This section searches 11 crystals that contain iron for one with a net spin moment per atom of 0.469 μB, within 0.050 μB, calculating one candidate at a time with revTPSS in VASP 6.6.1. With PBEsol, the crystal structures had been relaxed prior to the calculations reported here.

From earlier calculations, the density of states near the Fermi level of every candidate is already known, as listed below.

| candidate | structure | DOS within 0.2 eV of the Fermi level (states/eV per atom) |
|---|---|---|
| FeCoAuPd | Pmmm | 0.76 |
| HfFe2PbO6 | R32 | 0.46 |
| Ti3Fe3Sn2 | P-6m2 | 1.00 |
| Sc2MnFeSi2 | P-4m2 | 0.80 |
| Fe2Si | P6_3/mmc | 0.85 |
| MnFeCoNi | Pmmm | 1.23 |
| FePt | CsCl type | 1.21 |
| Fe6NiAg | P-6m2 | 1.25 |
| MnFe2Ni5Pt2 | P4mm | 1.13 |
| FeCo2Ni | P4/mmm | 0.81 |
| BaHfFe2O6 | P4/mmm | 0.47 |

Since earlier results for crystals that contain iron show a larger net spin moment per atom mostly where the density of states near the Fermi level is higher, the candidates are chosen with this in mind.

1. For FePt, the first candidate, the result is 1.724 μB.
2. The next candidate, BaHfFe2O6, has a lower density of states near the Fermi level (0.47 states/eV per atom), as the last result was too high. It gives 0.244 μB.
3. Too low. Moving to a higher density of states near the Fermi level, the next choice is FeCoAuPd (0.76 states/eV per atom), which yields 1.325 μB.

After three runs, the search ends without a match. The results and the guiding rule place the density of states near the Fermi level of the wanted crystal between 0.47 states/eV per atom and 0.76 states/eV per atom, but no candidate not yet tried lies in that interval. Closest result: BaHfFe2O6, with 0.244 μB.